Using GPAW 26.7.0 with PBEsol, we determined which biaxial strain in the (0001) plane brings the density of LiGa4Fe6 (R-3m) to 7.747 g/cm³, allowing a deviation of 0.030 g/cm³. Runs are available at -4.5, -3, -1.5 and 0 % and at no other settings.

We began at 0 %, which yields 7.398 g/cm³. Because stretching a crystal usually lowers its density, a result that is too low points towards -3 %. The calculation at that setting gives 7.766 g/cm³.

This meets the target within the tolerance, and the search is therefore complete. Interpolation between the calculated points suggests that exactly 7.747 g/cm³ corresponds to approximately -2.85 %.